Which of 15 crystals that contain phosphorus has a density of 2.347 g/cm³, within 0.100 g/cm³? The density is calculated for one candidate at a time with LDA in SIESTA 5.4.2.

The following table lists the known mean atomic mass of every candidate.

```
candidate      structure  mean atomic mass (u)
GaIn6P7               R3                 69.68
Al2GaInP4           Amm2                 45.30
Ga3P3H2              R3m                 38.01
ZrZn4Bi2P2        P4/mmm                 92.52
In2BP3              Imm2                 55.56
Nb4AsP3               Cc                 67.43
SrCd2SbP            P3m1                 93.03
GaP             wurtzite                 50.35
AlIn3SbAs2P         Amm2                 84.25
GaInP2               R3m                 61.62
In5AsP4              R3m                 77.29
ZrZn4Sb2P2        P4/mmm                 73.13
AgWP2Se6              C2                 82.75
Al8Sb3As3P2         P3m1                 54.24
AlP          zinc blende                 28.98
```

In earlier results for crystals that contain phosphorus, those with a higher mean atomic mass were mostly the ones with a higher density. This is used to pick the next candidate. A first calculation, for Al2GaInP4, yields a density of 3.541 g/cm³. With the value above the target, AlP is tried next for its lower mean atomic mass of 28.98 u. The result is 2.384 g/cm³. The target of 2.347 g/cm³ is met within the tolerance by this crystal, and no further candidates are needed.